At which strain along [11-20] under uniaxial stress does the maximum zone-centre phonon frequency without LO shift of SiC (P-6m2) come to 998.89 cm⁻¹, within 2.00 cm⁻¹? This is determined with rev-vdW-DF2 in Quantum ESPRESSO. No settings other than -3, -2, -1 and 0 % were considered in the runs.

A first run at -2 % gives 1024.88 cm⁻¹. The value is too high. Since one run does not show which way to go, a second run is made at -3 %, giving 1038.25 cm⁻¹.

A straight line through the last two runs reaches the target at about -0.1 %. The nearest available setting, 0 %, gives 999.12 cm⁻¹. At 0 %, a value of 999.12 cm⁻¹ is found, which meets the target. The search required three runs.